Which of 9 crystals of space group Pmmm that contain palladium has a longitudinal speed of sound of 5.3 km/s, within 0.1 km/s? We calculate the longitudinal speed of sound candidate by candidate with PBEsol in the unnamed plane-wave code. The table below lists the mean nearest-neighbour distance of each candidate from earlier calculations.

| candidate | mean nearest-neighbour distance (Å) |
|---|---|
| TiPdSi2 | 2.6193 |
| NiCuPdSn | 2.6548 |
| Ni7Cu4PdSn4 | 2.5982 |
| Ni5Cu4Pd3Sn4 | 2.6516 |
| NiCu2Pd3Sn2 | 2.6833 |
| NiCuPd4Sn2 | 2.6836 |
| AlCuPd2 | 2.5532 |
| Cu2AuPd6Sn3 | 2.7533 |
| VPdPt | 2.6651 |

Among crystals of space group Pmmm that contain palladium, a larger mean nearest-neighbour distance has mostly gone together with a lower longitudinal speed of sound in earlier results, and the search makes use of this.

We begin with NiCu2Pd3Sn2 and find 4.7 km/s.

Too low. Next comes Ni7Cu4PdSn4, with a smaller mean nearest-neighbour distance of 2.5982 Å. We obtain 5.0 km/s.

To raise the result, we pick AlCuPd2, whose mean nearest-neighbour distance is smaller at 2.5532 Å. The calculation gives 5.3 km/s.

The value meets the target of 5.3 km/s within the tolerance, so this crystal is the one we want.